The aim was to find the biaxial strain in the (0001) plane at which GaInN2 (R-3m) has a longitudinal speed of sound of 6.87 km/s, to within 0.04 km/s, using PBEsol calculations in Quantum ESPRESSO. Calculations are available only at -3, -2, -1 and 0 %, so the answer is limited to these settings.

The first run, at 0 %, gives 6.33 km/s. With the first run at an extreme setting giving too low a value, there was only one way to go, and -1 % was run next, giving 6.65 km/s.

A linear estimate from the last two runs points to about -1.7 %. We used -2 %, as near to this as possible, and found 6.88 km/s. The result falls within the tolerance, so no further runs are needed. In total the search took three runs.